The question is which of 13 films with (100) faces has an electron affinity of 1.864 eV, within 0.100 eV. The electron affinity is calculated with HSE06@PBE in GPAW 26.7.0, one candidate at a time. The crystal structures were relaxed with PBEsol before these calculations. The table below lists the band gap of each candidate. These values come from earlier calculations.

```
candidate        crystal structure             film  band gap (eV)
Na2CdSnTe4(100)              I-42m            4.1 Å          2.063
ZnTl2GeSe4(100)              I-42m            4.0 Å          1.450
ZnCd2SeS2(100)               I-4m2            6.1 Å          2.457
TaBO4(100)                I4_1/amd            9.3 Å          4.910
RbLiS(100)                  P4/nmm            6.5 Å          2.929
Zn2HgSe3(100)                 Imm2            8.2 Å          2.216
LiSiNO(100)                 Pca2_1           13.0 Å          5.141
Si3GeSn2(100)                 Imm2  6.2 Å, H-capped          1.675
RbGeCl3(100)                P2_1/m           21.9 Å          4.631
InAlN2(100)                 Pmn2_1            6.6 Å          2.410
TaNO(100)                     C2/m           12.4 Å          3.653
TaNbO5(100)                 Pmn2_1            9.6 Å          4.111
Al4GaP5(100)                  Imm2            5.8 Å          1.045
```

For films with (100) faces, earlier data link band gap and electron affinity in opposite directions. A larger band gap mostly comes with a smaller electron affinity. The search follows this link.

Candidate one is ZnCd2SeS2(100). Its calculated electron affinity is 3.751 eV.

The result is above the target. The next candidate should have a larger band gap. That is TaBO4(100), at 4.910 eV, which gives 3.575 eV.

The value is too high. The next crystal, LiSiNO(100), has a larger band gap of 5.141 eV. The result is 1.885 eV.

The search is complete after three runs. This crystal meets the target.